Band gap among crystals of space group P2_1/c

This section looks for a band gap of 1.7 eV, to within 0.2 eV, among 11 crystals of space group P2_1/c. The band gap of each candidate is computed separately with PBE+D3(BJ) in VASP.

For each candidate, the mean nearest-neighbour distance from earlier calculations is given in the table.

| candidate | mean nearest-neighbour distance (Å) |
|---|---|
| CuAgF4 | 1.91 |
| AlH3O3 | 1.11 |
| AgF2 | 2.09 |
| NaBH4O4 | 1.17 |
| InH3O3 | 1.16 |
| Se3Cl2 | 2.32 |
| GaH3O3 | 1.13 |
| LiAuI4 | 2.71 |
| MnC2O6 | 1.36 |
| CuTe2I | 2.57 |
| AuTeI | 2.68 |

Earlier results for crystals of space group P2_1/c show that those with a larger mean nearest-neighbour distance mostly have a smaller band gap. This trend guides the choice of candidates.

1. We start with CuAgF4, which gives 0.0 eV.
2. Below the target, the search moves to a smaller mean nearest-neighbour distance and takes MnC2O6 (1.36 Å). This gives 1.7 eV.

This crystal meets the target of 1.7 eV within the tolerance, and the search stops.